A screen of crystals that contain tungsten by mean nearest-neighbour distance

Among 15 crystals that contain tungsten, one was sought with a mean nearest-neighbour distance of 2.71 Å, within 0.03 Å. The PBEsol calculations, run in the unnamed plane-wave code, took one candidate at a time.

Each candidate's mean atomic mass was already available and is listed below.

\begin{tabular}{lrr}
\hline
candidate & structure & mean atomic mass (u) \\
\hline
TaNbVWO8 & Imm2 & 53.05 \\
Ta3W2N5 & P-6m2 & 98.06 \\
ScInW2O8 & P-3m1 & 54.62 \\
TaWSi2Ge2 & Cmmm & 94.37 \\
Nb7W & I4/mmm & 104.27 \\
TaWSi & Ima2 & 130.96 \\
HfWO5 & Amm2 & 63.19 \\
Ta3WC2 & P3m1 & 125.12 \\
WC & rock salt & 97.93 \\
W3Mo & P2/m & 161.87 \\
MnW & R-3m & 119.39 \\
HfW2N & Cmmm & 140.04 \\
AlWO4 & Cmmm & 45.80 \\
Na2WO4 & spinel & 41.97 \\
VW3Si6Ge2 & C2/m & 76.35 \\
\hline
\end{tabular}

Among crystals that contain tungsten, a higher mean atomic mass had mostly gone together with a larger mean nearest-neighbour distance in earlier results. The search made use of this.

1. The first candidate was TaWSi, with a mean nearest-neighbour distance of 2.55 Å.
2. The value was too low, pointing to a higher mean atomic mass. The next candidate, HfW2N with 140.04 u, gave 2.13 Å.
3. The value for HfW2N ended up further from the target, so the mean atomic mass evidently did not settle everything. The search proceeded. With the result too low, the next pick was W3Mo, whose mean atomic mass was higher at 161.87 u. It gave 2.72 Å.

The match was close enough to 2.71 Å, and the search among the crystals ended with this one.